## Band gap of Ga3InCd2O8 (R-3m) as a function of biaxial strain in the (0001) plane: locating a target value

Using VASP with PBEsol, a series of runs is made to locate the biaxial strain in the (0001) plane at which the band gap of Ga3InCd2O8 (R-3m) matches 1.306 eV to within 0.005 eV. The set of permitted settings is limited to -1.2, 0, +1.2 and +2.4 %, and any run must use one of these.

Starting at 0 % yields 1.327 eV. This is above the target, and a single run does not show which way to move, so a second run is made at +2.4 %. It gives 1.227 eV.

With the results at 0 % and +2.4 % on either side of the target, +1.2 % is chosen as a point in between, giving 1.304 eV. The result is within tolerance, which concludes the search. Interpolation between the results puts the setting for exactly 1.306 eV at approximately +1.10 %.